Calculations in GPAW 26.7.0 with PBEsol are used here. They should find the number of layers at which MoTe2 (P6_3/mmc) reaches a band gap of 0.950 eV, within 0.020 eV. The structures were relaxed beforehand with rev-vdW-DF2, a different method. Only a limited set of settings is available. It consists of 1, 2, 3 and 4 layers.

First try: 4 layers. This gives 0.759 eV. At the end of the range, the first run gave a value that is too low. That leaves settings on one side only. Next is 3 layers, which gives 0.826 eV. Still short of the target. Going further, to 2 layers, gives 0.941 eV. The result matches 0.950 eV within the tolerance. We stop here.